Among 15 crystals of four elements, we search for a volume per atom of 21.6 Å³, with a tolerance of 0.8 Å³. The volume per atom is calculated for one candidate after another, with PET-MAD-S 1.6 in UPET.

We already know the mean atomic mass for all candidates. The table shows these values.

\begin{tabular}{lr}
\hline
candidate & mean atomic mass (u) \\
\hline
WMoSO3 (Amm2) & 59.97 \\
In2Cu2SeS3 (C2) & 66.49 \\
AlGa3Sb2As2 (P3m1) & 78.69 \\
Li3AgB4C4 (P2/m) & 18.33 \\
Zn4CdTeSe4 (R3m) & 81.74 \\
Ga2In4Sb3P3 (P3m1) & 88.08 \\
CdAu2SiTe4 (I-42m) & 130.60 \\
Ge4Te3SeS4 (R3m) & 73.38 \\
Al2In3Sb3As2 (Imm2) & 91.35 \\
GaBSbP (P3m1) & 58.32 \\
CuCNO (Cm) & 26.39 \\
Al3In3Sb5As (P3m1) & 92.43 \\
Y3Al2InN6 (Cm) & 43.30 \\
CaAl4PbTe8 (P422) & 98.29 \\
Nb2V2CN3 (Cm) & 42.72 \\
\hline
\end{tabular}

I used a trend from earlier results for crystals of four elements. In these, a higher mean atomic mass mostly comes with a larger volume per atom.

1. The first candidate is CuCNO. Its volume per atom comes out as 13.3 Å³.
2. That value is too low. We move to a higher mean atomic mass and take GaBSbP, whose mean atomic mass is 58.32 u. The result is 19.2 Å³.
3. A linear estimate from the last two results gives a mean atomic mass of about 71.31 u. Ge4Te3SeS4 is the closest of the remaining candidates, with 73.38 u. It gives 24.2 Å³.
4. The last two results give a linear estimate of about 65.55 u for the mean atomic mass. Among those left, In2Cu2SeS3 is nearest, at 66.49 u. It gives 22.0 Å³.

It meets the target within the tolerance. The search needed four runs to find this crystal.